**Exercise: adjusting the biaxial strain in the (0001) plane to set the maximum zone-centre phonon frequency without LO shift of MoS2 (P6_3/mmc)**

We look for the biaxial strain in the (0001) plane that brings the maximum zone-centre phonon frequency without LO shift of MoS2 (P6_3/mmc) to 472.80 cm⁻¹, with a tolerance of 0.80 cm⁻¹, using PBE+D3(BJ) calculations in VASP 6.6.1. Calculations can only be run at the following settings: -2, -1, 0, +1 and +2 %.

The first run, at 0 %, gives 468.94 cm⁻¹. The value is too low. A second run, at -1 %, is needed to see which direction helps, and it gives 472.95 cm⁻¹. This is within the tolerance, so the search stops here. Interpolated between the runs, the value of exactly 472.80 cm⁻¹ lies at about -0.96 %.